We searched 11 crystals that contain scandium for a crystal whose density equals 6.17 g/cm³ to within 0.10 g/cm³, calculating one candidate at a time with SevenNet-l3i5+D3(BJ) in SevenNet 0.13.0. The table below lists the mean atomic mass, known in advance for each candidate.

```
candidate         structure  mean atomic mass (u)
ScZnTlO4                R3m                  54.1
ScN                P6_3/mmc                  29.5
ScAlCu2O4              P2/m                  32.9
ScGaIn2O6                R3                  44.0
Sc2InN3                P3m1                  41.1
ScAlO3                   R3                  24.0
Sc2TaNbGe4O16            C2                  37.9
ScAlN2                P-6m2                  25.0
GdScO3                 Pnma                  50.0
Sc4InN5                R-3m                  36.5
ScPdSb         half-Heusler                  91.0
```

Among crystals that contain scandium, earlier results showed that the density was mostly higher where the mean atomic mass was higher, and candidates were chosen accordingly. The search began with ScPdSb, which gave 7.28 g/cm³. The result was too high, so a crystal with a lower mean atomic mass was chosen next: ScZnTlO4, with a mean atomic mass of 54.1 u. It gave 6.68 g/cm³. The next candidate, ScGaIn2O6, was chosen for its lower mean atomic mass of 44.0 u, because the previous value was too high. It gave 6.15 g/cm³. This value agreed with the target of 6.17 g/cm³ within the tolerance, and the crystal was taken as the one sought.